Sought is the pressure at which ScInAsCl (R3m) has a minimum direct gap of 1.550 eV (within 0.030 eV). Calculations with r2SCAN+rVV10 in VASP 6.6.1 are used for this. Only the settings 0, 2, 4 and 8 GPa can be used for the runs.

A first run at 0 GPa gives 1.674 eV.

Too high a value was returned by the first run, made at an extreme setting. This left settings on a single side, of which 2 GPa was taken next. It gave 1.569 eV.

This result is accepted, as it falls within the tolerance of the target. The search required two runs.